BaTiO3 (R3m): adjusting strain along [0001] under uniaxial stress to reach a wanted uniaxial stress

For BaTiO3 (R3m), we look for the strain along [0001] under uniaxial stress that brings the uniaxial stress to −3.88 GPa, allowing a tolerance of 0.70 GPa. Each run is a calculation with PBEsol in VASP 6.6.1. It is worth stating the constraint explicitly: the only settings available for runs are -3, -1.5, +1.5 and +3 %.

The first run, at +3 %, gives 6.31 GPa. The value so far is too high. Since more stretching needs more tensile stress, the next setting should lie on the side this indicates, and so we take +1.5 %, which gives 3.40 GPa.

Since the change went the right way but not far enough, the next run is at −1.5 %. It gives −3.88 GPa. This result is within the tolerance, so the search is finished.